This memo tracks a search through 10 crystals with the wurtzite structure for a Debye temperature of 372 K, within 9 K. Each candidate is run separately with SevenNet-0 in SevenNet 0.13.0. Earlier calculations give the following volume per atom for each candidate.

```
candidate  volume per atom (Å³)
ZnS                       20.27
GaAs                      23.81
WN                        11.95
ZnSe                      23.70
ZnTe                      29.59
InAs                      29.63
GeSn                      30.01
InSb                      36.55
ZnO                       12.41
CuO                       11.64
```

For crystals with the wurtzite structure, earlier results point to a trend: as the volume per atom goes up, the Debye temperature mostly goes down. So a larger volume per atom suggests a lower Debye temperature, and we pick accordingly.

Starting with ZnO, we get a Debye temperature of 385 K. The result is above target, so a larger volume per atom is called for. ZnSe has 23.70 Å³ and comes out at 246 K. Too low. Next is ZnS, whose volume per atom is smaller at 20.27 Å³, and it gives 338 K. Closing note on this search. The results so far, read together with the guiding rule, put the volume per atom of the wanted crystal between 12.41 Å³ and 20.27 Å³. Among the candidates not yet tried, none has a volume per atom in that range. Nearest so far: 385 K, for ZnO.